Calculations with LDA in CP2K 2026.2 are used to find the pressure at which GeSn (zinc blende) has a density of 6.022 g/cm³, to within 0.020 g/cm³. At settings other than 0, 1, 2 and 4 GPa, no runs could be done.

The search begins at 4 GPa, and the result there is 6.205 g/cm³.

Up to this point the value was too high. It is known that pressure raises the density, so the search moved to 2 GPa and obtained 6.027 g/cm³. This meets the target within the tolerance, which ended the search.